**Finding the biaxial strain in the (001) plane at which LiHO (P4/nmm) reaches a target mean nearest-neighbour distance**

This section determines which biaxial strain in the (001) plane brings the mean nearest-neighbour distance of LiHO (P4/nmm) to 1.2905 Å within 0.0006 Å, using r2SCAN+D3(BJ) in VASP. Calculations are available only at -2, -1, 0, +1 and +2 %.

The first run, at 0 %, gives 1.2858 Å. So far the value is too low. It is known that stretching a crystal usually moves its atoms apart. The next run accordingly used +1 % and obtained 1.2890 Å. This moved toward the target without reaching it. Continuing in the same direction to +2 % gives 1.2918 Å. The search ends without a suitable setting. The target 1.2905 Å lies between the results for the neighbouring settings +1 % and +2 %, but neither falls within the tolerance. The closest is +2 %, with 1.2918 Å, and a straight line between the two results reaches the target at about +1.5 %.